I ask at which share of Al replaced by Zn the lattice parameter b of Al5GaSbAs3P2 (Cm) reaches 4.0233 Å, within 0.0020 Å, and answer this with MACE-MPA-0 calculations in MACE. Only the settings 0, 6.67, 10 and 20 % could be computed, so the answer has to be chosen from among them.

A first calculation at 20 % results in 3.9809 Å.
My first result, obtained at one limit of the settings, was below the target. With only one direction left to explore, I ran 6.67 % next and obtained 4.0103 Å.
Following a straight line through the last two runs, the target should lie near 0.8 %. The nearest available setting, 0 %, gives 4.0237 Å.
The result agrees with 4.0233 Å within the tolerance, which concluded the search. In total I made three runs.